# What biaxial strain in the (0001) plane gives Ge2Sb2Te5 (P-3m1) the mean nearest-neighbour distance we want?

We want the biaxial strain in the (0001) plane at which Ge2Sb2Te5 (P-3m1) has a mean nearest-neighbour distance of 3.0145 Å, to within 0.0020 Å, and we find it with rev-vdW-DF2 calculations in VASP. The choice is limited to the settings that can actually be calculated, namely -1, 0, +1 and +2 %.

The search opens at 0 %, with a result of 3.0015 Å. Physics gives a clear hint here, since stretching a crystal usually moves its atoms apart. As the value so far is too low, the next step is +2 %, which yields 3.0256 Å. The last two runs, joined by a straight line, reach the target at roughly +1.1 %. So the next run is at +1 %, the nearest setting available, giving 3.0134 Å. With this result inside the tolerance, the search is complete after three runs.